You wanted to know at which biaxial strain in the (0001) plane Zn2AlGa3O8 (R-3m) has a band gap of 2.90 eV, to within 0.01 eV. I ran PBE in CP2K 2026.2 at several settings to find out. These calculations start from structures that had already been relaxed with PBEsol. The setup allows runs at -1.5, -0.75, 0, +0.75 and +1.5 %, but not at any other setting.

First I tried 0 % and got 2.86 eV. Since the value was too low and a single run gives no direction, I tried −0.75 % next and got 2.90 eV. Since that falls inside the tolerance, no further runs were needed. In total it took two runs.